# Searching among crystals that contain molybdenum for a target Young's modulus

Which of 12 crystals that contain molybdenum has a Young's modulus of 235.1 GPa, within 20.0 GPa, is settled here by calculating the candidates one after another with PBEsol in the unnamed code. Values of the volume per atom, known from earlier calculations, are collected below for all candidates.

| candidate | structure | volume per atom (Å³) |
|---|---|---|
| HfMoSi | P-62m | 16.1 |
| WMo7N8 | P-6m2 | 9.8 |
| CoMoSi4 | P4/mmm | 12.5 |
| WMoSiGe3 | Cm | 14.5 |
| TaWMoP3 | P3m1 | 14.6 |
| PtIrWMo | Pmmm | 14.8 |
| Li5MoAsPN | Pmmm | 12.7 |
| Ti2GaMo | P4/mmm | 15.3 |
| TiMo3N4 | P-6m2 | 9.7 |
| VMoN2 | Imm2 | 9.1 |
| Nb4WMo5 | P4/mmm | 16.2 |
| Ta5CoMo4 | P4/mmm | 15.9 |

Among crystals that contain molybdenum, a larger volume per atom has mostly gone with a lower Young's modulus in earlier results, and the choice of candidates follows this.

First, PtIrWMo is calculated, giving a Young's modulus of 487.4 GPa. Too high a result points to a larger volume per atom, and HfMoSi, at 16.1 Å³, is calculated next, yielding 246.0 GPa. Since the result is close enough to the target of 235.1 GPa, this is the crystal sought, found after two runs.